## Finding a target density of states near the Fermi level among films with (001) faces that contain molybdenum

The search covers 13 films with (001) faces that contain molybdenum and looks for a density of states near the Fermi level of 0.95 states/eV per atom ± 0.03 states/eV per atom. Each candidate gets its own PBEsol calculation in Quantum ESPRESSO.

Earlier calculations supply the mean nearest-neighbour distances listed here for all candidates.

| candidate | crystal structure | film | mean nearest-neighbour distance (Å) |
|---|---|---|---|
| MnCoMoB4(001) | – | 12 Å, Mn at the surface | 1.9365 |
| Ta2Mo5(001) | I4/mmm | 11.1 Å | 2.6930 |
| Ta2MoSi6(001) | C222 | 6.5 Å | 2.5553 |
| Co2MoB4(001) | Immm | 18.5 Å | 1.9215 |
| MoGe2(001) | – | 8 Å, Ge at the surface | 2.6437 |
| CrMoSi2(001) | P2_1 | 14.1 Å | 2.3917 |
| HfMoSi(001) | Pnma | 8.1 Å | 2.5612 |
| AlMoGe(001) | – | 8 Å, Al at the surface | 2.6077 |
| MoAs(001) | Pnma | 6.4 Å | 2.5405 |
| Pd2Pt4Mo3(001) | – | 12 Å, Pd at the surface | 2.6963 |
| CoRuMoB4(001) | – | 12 Å, Ru at the surface | 1.9554 |
| Fe2MoB4(001) | Immm | 6.3 Å | 1.9366 |
| Nb2W4Mo3(001) | – | 14 Å, Nb at the surface | 2.7063 |

For films with (001) faces that contain molybdenum, earlier results link a larger mean nearest-neighbour distance to a higher density of states near the Fermi level in most cases. The search uses this to pick candidates.

The candidate Co2MoB4(001) goes first and gives 0.34 states/eV per atom.

The value is too low. Next comes HfMoSi(001), with a larger mean nearest-neighbour distance of 2.5612 Å, and it gives 0.61 states/eV per atom.

The result stays under the target. The next candidate, Nb2W4Mo3(001), has a larger mean nearest-neighbour distance (2.7063 Å) and gives 0.94 states/eV per atom.

The value falls within the tolerance, which makes this the crystal the search looks for.